The question addressed here was at which pressure the minimum direct gap of YGa2N3 (Cm) would equal 1.26 eV to within 0.02 eV. It was answered with PBE calculations in SIESTA 5.4.2. The grid of settings comprised 0, 2.5, 5 and 7.5 GPa only.

Starting at 5 GPa, we obtained 1.29 eV. The value was too high. To establish which way to proceed, a second run was carried out at 0 GPa, with the result 1.13 eV.

Since the results at 0 GPa and 5 GPa bracketed the target, 2.5 GPa was chosen next and gave 1.21 eV. No available setting reproduced the target of 1.26 eV within the tolerance. It lay between the results for the neighbouring settings 2.5 GPa and 5 GPa. The better of these was 5 GPa, with 1.29 eV, and a straight line through both results crossed the target at approximately 4.1 GPa.